Searching crystals of two elements for a target minimum direct gap

We search 12 crystals of two elements for one with a minimum direct gap of 9.541 eV, within 0.200 eV. Each candidate is calculated in turn with r2SCAN+D3(BJ) in the unnamed plane-wave code. The mean nearest-neighbour distance of each candidate is known from previous calculations and is given in the table.

| candidate | structure | mean nearest-neighbour distance (Å) |
|---|---|---|
| WS2 | P6_3/mmc | 2.40 |
| Te2C | Pa-3 | 1.90 |
| TiO2 | P4_2/mnm | 1.94 |
| SnS2 | Ibam | 2.42 |
| SiO2 | rutile | 1.76 |
| PtS2 | CdI2 type | 2.39 |
| GeS2 | Ibam | 2.23 |
| HfS2 | R-3m | 2.54 |
| GeO2 | P3_121 | 1.74 |
| CaO | rock salt | 2.39 |
| BN | zinc blende | 1.56 |
| GeO2 | P6_222 | 1.73 |

In earlier results for crystals of two elements, a larger mean nearest-neighbour distance usually came with a smaller minimum direct gap. The search makes use of this.

First we calculate Te2C and obtain 1.549 eV. The result is below the target. Next is GeO2 (P6_222), with a smaller mean nearest-neighbour distance of 1.73 Å, which gives 4.144 eV. Since the value is too low, we move to BN, which has a smaller mean nearest-neighbour distance (1.56 Å). The result is 9.622 eV. This crystal meets the target of 9.541 eV, so the search stops after three runs.